Crystal selection by mean nearest-neighbour distance among crystals of space group Cmmm

Target: mean nearest-neighbour distance of 2.734 Å, tolerance 0.030 Å. Candidates: 15 crystals of space group Cmmm. Method: PBEsol. Program: VASP 6.6.1. Calculations are made one candidate at a time.

The following table gives the mean atomic mass of every candidate, which is available in advance.

```
candidate    mean atomic mass (u)
ZrHfO4                      55.62
Al8CoNi5Cu2                 43.46
ZrHfNi8As4                  74.21
CrPbO4                      53.87
Ti2TaRu3                    96.65
InPO4                       34.96
CoIr3                      158.90
W5Mo                       169.19
MgCoF4                      26.54
Ni3PtSi4                    60.44
TaNbO4                      56.31
Cu6ICl5                     57.12
HfTiSe4                     90.37
YSc7N8                      32.23
Ag6ICl5                     79.28
```

In earlier results for crystals of space group Cmmm, crystals with a higher mean atomic mass mostly also had a larger mean nearest-neighbour distance, and this is used to direct the search.

Starting with MgCoF4, the calculation yields a mean nearest-neighbour distance of 1.992 Å. The value is too low. CoIr3, with its higher mean atomic mass of 158.90 u, is calculated next and yields 2.654 Å. To raise the result, W5Mo is chosen, whose mean atomic mass is higher (169.19 u). Its value is 2.726 Å. The search is complete: the crystal sought has been identified after three runs.